### Adjusting strain along [001] under uniaxial stress to reach a target density in HfNbPb2O6 (P4/mmm)

Using PBEsol in the unnamed code, runs on HfNbPb2O6 (P4/mmm) are made at several values of strain along [001] under uniaxial stress until the density comes to 9.501 g/cm³, within 0.005 g/cm³. The accessible settings are limited to -1, -0.5, 0, +0.5 and +1 %, and the answer is therefore confined to these values.

The first run, at 0 %, gave 9.554 g/cm³. Given that stretching a crystal usually lowers its density, a value that is too high indicates on which side the next setting should lie. Accordingly, +1 % was chosen and gave 9.504 g/cm³. The result agrees with the target of 9.501 g/cm³ within the tolerance, so no further runs are needed. The search took two runs.